Finding a given electronic permittivity among crystals that contain lanthanum

The task is to find, among 11 crystals that contain lanthanum, one with an electronic permittivity of 6.387, within 0.100. Candidates are calculated one by one with PBE in VASP 6.6.1. Earlier calculations give the minimum direct gap for each candidate. The values are listed below.

```
candidate	minimum direct gap (eV)
LaClO (P4/nmm)	4.099
Cs2LiLaI6 (Fm-3m)	3.014
KLaSn2O6 (P4/mmm)	1.673
LaScO3 (P-3m1)	3.018
KLaTi2O6 (P4/mmm)	2.033
LaScAl2O6 (Imm2)	3.698
La2ZnP2Te (P-6m2)	1.589
LaScF6 (P2/m)	4.838
La2ScAlO6 (R-3)	4.328
KLaTi2O6 (Pmm2)	2.463
La2YScO6 (Pm)	3.602
```

The choice is guided by earlier results. For crystals that contain lanthanum, a larger minimum direct gap mostly means a lower electronic permittivity. First comes Cs2LiLaI6. The calculated electronic permittivity is 3.639. This is too low. The next candidate should have a smaller minimum direct gap. La2ZnP2Te, at 1.589 eV, gives 8.229. A straight line through the two latest results hits the target at a minimum direct gap of roughly 2.161 eV. The best match left is KLaTi2O6 (P4/mmm) with 2.033 eV. Its value is 6.435. This crystal is the one we were looking for. The search ends after three runs.